Which of the crystals that contain indium meets the Young's modulus requirement

We search 11 crystals that contain indium for a Young's modulus of 51 GPa within 3 GPa, running MACE-MPA-0 in MACE on one candidate after another.

The table below lists the volume per atom of each candidate from earlier calculations.

| candidate | structure | volume per atom (Å³) |
|---|---|---|
| LiInSe2 | P3m1 | 27.2 |
| InAuSb2 | P-4m2 | 32.9 |
| ThInIr | P-62m | 22.9 |
| InCuAg2 | P3m1 | 18.3 |
| Al3In3Co2Au2 | Pm | 17.9 |
| GaIn5Sb2As4 | Pm | 30.7 |
| Nb6InCd | Pm-3 | 18.8 |
| AlGaIn6P8 | Pm | 25.2 |
| In7As6P | R3m | 29.2 |
| CuInS2 | Aem2 | 21.9 |
| Cs2InAuI6 | P4/mmm | 43.9 |

Within crystals that contain indium, a larger volume per atom mostly means a lower Young's modulus, as earlier results show. This trend steers the selection.

We start with In7As6P, which gives 57 GPa. Too high. The next choice is GaIn5Sb2As4, with a larger volume per atom of 30.7 Å³, and it returns 52 GPa. The target of 51 GPa is met by GaIn5Sb2As4 at 52 GPa. The search takes two runs.